This section describes a search for the share of S replaced by Te that brings the volume per atom of GaIn3Se3S (P3m1) to 27.8 Å³, within a tolerance of 0.1 Å³. All runs used MACE-MPA-0+D3(BJ) in MACE. Runs could be performed only at 0, 33.3, 66.7 and 100 %.

A first run at 66.7 % gives 29.2 Å³.

This is too high, and a single run does not show in which direction to move, so a second run was made at 100 %. It gives 29.8 Å³.

The last step went in the wrong direction, so the next run is on the other side, at 33.3 %. It gives 28.6 Å³.

The value approached the target without reaching it, so the next run is further along, at 0 %. This yields 27.9 Å³.

The result falls within the tolerance, which completes the search after four runs.